### Which of the crystals of three elements has the wanted density

Which of 13 crystals of three elements has a density of 5.42 g/cm³, within 0.20 g/cm³? The density is calculated for one candidate at a time with r2SCAN+SOC in the unnamed plane-wave code. Known beforehand is the mean atomic mass of every candidate:

| candidate | mean atomic mass (u) |
|---|---|
| TiTa2Si6 (C222) | 64.25 |
| SrTiO3 (R-3) | 36.70 |
| Si5SnN8 (Pm) | 26.51 |
| YB3O6 (Ibam) | 21.73 |
| Y3Zn2Au (P4/mmm) | 99.07 |
| Mg5ZnTe6 (P-31m) | 79.38 |
| HfTi4N4 (I4/m) | 47.33 |
| TaNbN2 (Pmm2) | 75.47 |
| Ta2Al3Co (R-3m) | 83.63 |
| Ga4PN3 (P-43m) | 43.99 |
| Ti2GaMo (P4/mmm) | 65.35 |
| RuMo3N4 (P-6m2) | 55.62 |
| Ga3Sb2P (Imm2) | 80.61 |

Earlier results on crystals of three elements give a trend. Where the mean atomic mass is higher, the density is mostly higher. The choice of candidate follows it.

The search starts with RuMo3N4, whose density is 9.16 g/cm³.

This is above the target. A candidate with a lower mean atomic mass is needed, and YB3O6 (21.73 u) is chosen. It gives 3.69 g/cm³.

A straight line through the last two results puts the target at a mean atomic mass of about 32.45 u. Of the candidates left, SrTiO3 is closest, at 36.70 u. It gives 4.61 g/cm³.

Joining the last two results with a straight line gives a target mean atomic mass of about 49.88 u. Next is HfTi4N4, the closest left at 47.33 u. It gives 7.18 g/cm³.

A straight line through the last two results reaches the target at a mean atomic mass near 40.05 u. The closest candidate still left is Ga4PN3 (43.99 u), which gives 5.47 g/cm³.

This crystal matches the target. The search ends after five runs.